Among 14 crystals that contain europium, I looked for one with a maximum atomic spin moment of 6.56 μB, within 0.01 μB, calculating the maximum atomic spin moment with LDA in VASP for one candidate at a time.

The following table gives the volume per atom of the candidates, taken from earlier calculations.

| candidate | structure | volume per atom (Å³) |
|---|---|---|
| EuMg2Cu9 | P6_3/mmc | 13.756 |
| EuScAl8 | C2/m | 18.929 |
| LaEuGe4 | P6/mmm | 21.956 |
| EuTiO3 | I4/mcm | 11.250 |
| BaEuTi2O6 | I-42m | 11.773 |
| EuRu4P12 | Im-3 | 14.973 |
| EuSiCO | P3m1 | 15.351 |
| Eu2TiO4 | I4/mmm | 12.578 |
| EuTi2PbO6 | I-42m | 11.511 |
| EuGe2 | P6/mmm | 21.288 |
| EuZnSiSe4 | Ama2 | 23.590 |
| EuSi6 | Cmcm | 17.861 |
| EuCuP | P6_3/mmc | 17.901 |
| Eu4InAg3As4 | P-6m2 | 22.109 |

To choose the next candidate, I relied on earlier results for crystals that contain europium: those with a larger volume per atom mostly show a larger maximum atomic spin moment.

Starting with Eu2TiO4, I obtained a maximum atomic spin moment of 6.50 μB. This value is too low. A larger volume per atom was called for, so I chose EuRu4P12, at 14.973 Å³, which gave 6.42 μB. This went against the rule of thumb: with EuRu4P12, the value moved further from the target. Evidently the volume per atom is not the only factor, and I continued. As the value was too low, I moved to EuGe2, whose volume per atom of 21.288 Å³ is larger. It gave 6.49 μB. The result being too low, the next candidate was EuZnSiSe4, which has a larger volume per atom (23.590 Å³). It gave 6.63 μB. On a straight line through the two latest results, the target corresponds to a volume per atom of about 22.439 Å³. Among the remaining crystals, Eu4InAg3As4 is closest at 22.109 Å³. It gave 6.56 μB. The target is met by Eu4InAg3As4, at 6.56 μB, after five runs in all.